# Matching a target electronic permittivity within crystals that contain selenium

This entry records a search among 13 crystals that contain selenium for an electronic permittivity of 4.40, within 0.20. I run PBE in Quantum ESPRESSO for one candidate at a time.

Below is the minimum direct gap of each candidate, taken from earlier calculations.

| candidate | structure | minimum direct gap (eV) |
|---|---|---|
| MgZnSe2 | P3m1 | 1.549 |
| MgSe | zinc blende | 2.534 |
| TaCu3Se4 | P-43m | 2.032 |
| Y2SeO2 | P-3m1 | 2.479 |
| ZnGa2Se4 | I-4 | 1.387 |
| Mg3Se2S | P3m1 | 2.584 |
| K2Se | antifluorite | 2.237 |
| YHSe | P-6m2 | 1.916 |
| ZnBeSe2 | P3m1 | 2.121 |
| LaCuSeO | P4/nmm | 1.495 |
| Y2MgSe4 | P-6m2 | 1.637 |
| MgSe | wurtzite | 2.548 |
| Li2Se | antifluorite | 3.388 |

For crystals that contain selenium, earlier results suggest that the electronic permittivity is mostly lower when the minimum direct gap is larger. I pick the next candidate with this in mind.

My first calculation is for MgZnSe2. The result is 5.91. The result is too high. Next is TaCu3Se4, whose minimum direct gap is larger at 2.032 eV, and it gives 7.00. Against the rule of thumb, TaCu3Se4 takes the value further from the target. So the minimum direct gap is not the only factor, and the search continues. To bring the value down I go to a larger minimum direct gap: Mg3Se2S at 2.584 eV gives 4.49. This is the crystal I was looking for.